### Screening crystals that contain gallium by shear modulus

We look for the crystal among 12 crystals that contain gallium whose shear modulus is 93 GPa, within 4 GPa, and calculate the shear modulus of one candidate at a time with PBEsol in the unnamed code. The table below collects the formation energy of every candidate, taken from earlier calculations.

```
candidate      structure  formation energy (eV/atom)
Al2GaCu3S6          C2/m                       −0.62
Ga2In4As3P3         P3m1                       −0.22
Al4GaIr5          P4/mmm                       −0.82
Ga4In3Sb7            R3m                       −0.08
Al3Ga2InSb4P2         C2                       −0.19
AlGaBi2             P3m1                        0.10
AlGa2AsN2         C222_1                       −0.42
AlGa3InN5            R3m                       −0.58
GaAg2Au            P-6m2                       −0.05
Sc3Al3Ga2Ni        P-62m                       −0.71
Sc6GaN7             C2/m                       −1.77
Y2Sc4AlGaN8         Cmmm                       −1.54
```

The choice follows a trend from earlier results for crystals that contain gallium: those with a higher formation energy mostly have a lower shear modulus. We begin with Al3Ga2InSb4P2 and obtain 32 GPa. The result falls short of the target. We turn to a crystal with a lower formation energy, Al4GaIr5 with −0.82 eV/atom, and obtain 95 GPa. The search therefore ends with this crystal, after two runs.